## Finding the biaxial strain in the (001) plane that gives ScInN2 (C2/m) a chosen volume per atom

We want to find the biaxial strain in the (001) plane at which ScInN2 (C2/m) has a volume per atom of 11.715 Å³, give or take 0.020 Å³. To do so, we run calculations with PET-MAD-S 1.6 in UPET. Only the following settings can be computed: -2.25, -1.5, -0.75 and 0 %.

Starting at -2.25 %, the calculation returns 11.613 Å³.
The value so far is too low. Since stretching a crystal usually gives it more volume, the next setting to try is -1.5 %, on the side this points to. It gives 11.720 Å³.
The target of 11.715 Å³ has now been reached closely enough, and the search finishes after two runs.
Between the calculated points, the exact value of 11.715 Å³ would fall at roughly -1.535 %.